Which of these 14 crystals that contain germanium has a maximum zone-centre phonon frequency without LO shift of 546.4 cm⁻¹, within 30.0 cm⁻¹? We find out by running PET-OMat-S in UPET on one candidate at a time. Earlier calculations already give the mean nearest-neighbour distance of each candidate, so we list them here.

| candidate | mean nearest-neighbour distance (Å) |
|---|---|
| Be2GeSnAs4 (I-4) | 2.344 |
| TiPdGe (half-Heusler) | 2.580 |
| GaGe2SbTe5 (Cm) | 2.737 |
| Ge11Pb5 (P3m1) | 2.630 |
| PdSiGe (I-4m2) | 2.613 |
| TiVGe (P4/nmm) | 2.589 |
| ZnRhIrGe (F-43m) | 2.635 |
| CdNi2Au2Ge (P-6m2) | 2.615 |
| Si3Ge2PbC2 (Pm) | 2.130 |
| Ni2Pd2SiGe (P-6m2) | 2.468 |
| CdNi2Cu2Ge (P-6m2) | 2.478 |
| GaGeBiSe4 (I-4m2) | 2.735 |
| TaSi3Ge2C2 (Pm) | 2.054 |
| Na2NiGeO4 (P-3m1) | 2.064 |

If we look at earlier results for crystals that contain germanium, a larger mean nearest-neighbour distance mostly comes with a lower maximum zone-centre phonon frequency without LO shift. We choose the next candidate with that in mind.

First up is TiVGe. It comes out at 305.9 cm⁻¹. Since we're below the target, we try Be2GeSnAs4, with its smaller mean nearest-neighbour distance of 2.344 Å. It gives 532.4 cm⁻¹. So this is the crystal we are looking for, and we stop after two runs.